There are 13 crystals of three elements to choose from. We look for one with a density of 5.590 g/cm³, within 0.300 g/cm³, calculating one candidate at a time with PET-OMAD-S in UPET. The table below lists the mean atomic masses of the candidates, which are already known.

| candidate | mean atomic mass (u) |
|---|---|
| GaInAs2 (Cm) | 84 |
| NaBeAs (P6_3/mmc) | 36 |
| Ga2InP3 (P6_3mc) | 58 |
| TaW3Si8 (P2/m) | 80 |
| CdPb3Te4 (Pm-3m) | 156 |
| ZrSnC2 (P-4m2) | 58 |
| Mg5Cd3S8 (P222) | 45 |
| HfMoSi (P-62m) | 101 |
| TiWO5 (I4mm) | 45 |
| MoPbO3 (cubic perovskite) | 70 |
| GeTe2O6 (P2_1/c) | 47 |
| In2HgTe4 (I-4) | 134 |
| Cu5AuSn6 (P-3m1) | 102 |

Earlier results for crystals of three elements show that those with a higher mean atomic mass mostly have a higher density. This trend guides the choice of the next candidate.

We begin with NaBeAs, which gives 3.186 g/cm³. The next candidate, MoPbO3, has a higher mean atomic mass of 70 u, since the last result was too low. It gives 9.268 g/cm³. The last two results define a straight line. It reaches the target at a mean atomic mass of roughly 49 u, so GeTe2O6, at 47 u, is next. Its value is 5.398 g/cm³. This lies within the tolerance. This crystal is the one that was sought.